The pressure giving a volume per atom of 12.68 Å³ ± 0.06 Å³ for Si3GeC2 (Cmc2_1) is sought. Runs are made with PBEsol in VASP. The available settings are limited to 0, 4, 8 and 16 GPa.

A first run at 0 GPa gives 13.03 Å³. Result so far: too high. It is known that pressure lowers the volume per atom. Accordingly, 4 GPa was run next and gave 12.66 Å³. The value is within the tolerance, and the search was stopped here, after two runs. The interpolated setting for 12.68 Å³ is about 3.78 GPa.